Finding the biaxial strain in the (0001) plane that gives AlInP2 (P3m1) a chosen phonon-limited hole mobility at 300 K

We want the biaxial strain in the (0001) plane that brings the phonon-limited hole mobility at 300 K of AlInP2 (P3m1) to 180.31 cm²/(V s), to within 2.00 cm²/(V s). Calculations with PBEsol in Quantum ESPRESSO are used to find it. For the mobility, the bands were fitted to HSE06 in VASP, and the electron–phonon couplings come from a GGA in Quantum ESPRESSO. The workflow can run calculations only at -4.5, -3, -1.5 and 0 %.

A first run at 0 % yields 147.07 cm²/(V s). With the first result too low and the first setting already at the edge of the range, there is only one direction left to search. Running -3 % next gives 172.15 cm²/(V s). From a straight line through the last two points, the target should lie near -4.0 %. The nearest setting we can use is -4.5 %, and it gives 181.68 cm²/(V s). That is close enough to 180.31 cm²/(V s) to fall within the tolerance, and the search stops after three runs.